Here we search for a band gap of 3.8 eV, within 0.1 eV, among 11 crystals that contain aluminium. Candidates are calculated one at a time with PBE in VASP. The atomic positions and cell shapes were relaxed with PBEsol first.

We already know the mean atomic mass of all candidates. They are listed below.

| candidate | mean atomic mass (u) |
|---|---|
| Al3InO6 (R32) | 29.2 |
| Al2InAs3 (P3m1) | 65.6 |
| AlGaInAs3 (P3m1) | 72.7 |
| AlB3Sb2N2 (P3m1) | 41.4 |
| AlGa6As4P3 (R3m) | 59.9 |
| Al10Cu3PtRh (Pm) | 50.6 |
| Sc2AlInN4 (R-3m) | 36.0 |
| AlBiS3 (P2_1/m) | 66.4 |
| AlInO3 (P6_3/mmc) | 38.0 |
| AlGaIn4As4P2 (P1) | 76.5 |
| AlGa3O6 (R3) | 33.2 |

Earlier results for crystals that contain aluminium show that those with a higher mean atomic mass mostly have a smaller band gap. We use this to guide the choice.

Our first run is for Al10Cu3PtRh, which gives 0.0 eV.

Too low. Next is Al3InO6, whose mean atomic mass is lower, at 29.2 u. Its result is 3.8 eV.

This is within the tolerance, so this crystal is the one we were looking for.